Here the task is to find which share of Se replaced by S gives Ga2AgAsSe2 (I-4m2) a volume per atom of 22.1 Å³, within 0.1 Å³, and PBEsol calculations in VASP 6.6.1 do the work. Now, runs can be done at 0, 25, 50, 75 and 100 %, but not at any other setting.

Our opening run at 50 % yields 22.7 Å³.

Too high, but one run alone doesn't show the direction, so we try 75 % next and get 22.1 Å³. This lands close enough to 22.1 Å³, so we are done after two runs.